### Matching a target effective hole mass among crystals of four elements

The search looked for an effective hole mass of 0.35 mₑ, within 0.01 mₑ, among 10 crystals of four elements. Each candidate was calculated in turn in Quantum ESPRESSO 7.5 at the PBEsol+D3(BJ) level. Before these calculations, all structures had been relaxed with PBEsol.

The band gap of each candidate, known from earlier calculations, was as follows.

\begin{tabular}{lrr}
\hline
candidate & structure & band gap (eV) \\
\hline
Mg4Te2SeS & Cm & 1.795 \\
ZnCd3Se2S2 & Cmm2 & 0.792 \\
Al2GaIn3P6 & P3m1 & 0.808 \\
La8Se7SO4 & P1 & 2.047 \\
AlBSbP & P3m1 & 0.590 \\
Mg6TeSeS4 & P3m1 & 1.111 \\
Li4Mg4AsP3 & P-43m & 1.220 \\
MgCd3Se2S2 & Cmm2 & 1.152 \\
AlGaInP3 & P3m1 & 1.068 \\
Li4Mg4As3P & P-43m & 1.216 \\
\hline
\end{tabular}

Among crystals of four elements, a larger band gap had mostly gone with a larger effective hole mass in earlier results. The choice was guided by this.

For the first candidate, Al2GaIn3P6, the result was 0.25 mₑ.

A candidate with a larger band gap was needed because the result was too low. AlGaInP3, with 1.068 eV, gave 0.23 mₑ.

For AlGaInP3, the result departed from the target in spite of its band gap, so the rule of thumb did not fully hold. A candidate with a larger band gap was needed because the result was too low. Li4Mg4AsP3, with 1.220 eV, gave 0.35 mₑ.

This was the crystal sought, and the search ended after three runs.